Problem: 12 crystals of space group I-4m2 are candidates for a minimum direct gap of 1.0 eV, within 0.1 eV. We calculate them one by one with HSE06 in the unnamed code. The geometries come from an earlier relaxation with another method, r2SCAN. The table below lists the mean atomic mass of each candidate, known in advance.

```
candidate	mean atomic mass (u)
Al2In3P5	55.3
GaIn4Sb5	113.8
Al2In3As5	77.3
GaIn2N3	56.9
In2CuAsSe2	87.7
AlGa2In2P5	55.1
Ga2CuPSe2	65.3
Al2In3N5	46.8
Al2In3Sb5	100.7
Zr2SiGeO8	34.3
GaIn2As3	87.4
AlGa2In2N5	46.6
```

Earlier results for crystals of space group I-4m2 show that a higher mean atomic mass mostly goes with a smaller minimum direct gap. This guides the choice.

First, AlGa2In2N5. Its minimum direct gap comes out as 2.0 eV. To bring the value down, we choose a higher mean atomic mass. GaIn2N3 has 56.9 u and gives 1.0 eV. This crystal meets the tolerance and ends the search.